Search over pressure for the wanted volume per atom of Al2O3 (R-3c)

For Al2O3 (R-3c), we are looking for the pressure that gives a volume per atom of 8.18 Å³ within 0.02 Å³. Each run is a rigid-ion Morse calculation in LAMMPS. The available settings are 0, 3, 6, 9 and 12 GPa, and nothing in between can be run.

Starting from 0 GPa, we get 8.34 Å³. So far the result is too high. Since pressure lowers the volume per atom, we moved to 3 GPa next, and that gave 8.25 Å³.

Following a straight line through the last two runs, the target should be near 5.3 GPa. At 6 GPa, the nearest setting available, we get 8.17 Å³. That result falls inside the tolerance, which completes the search.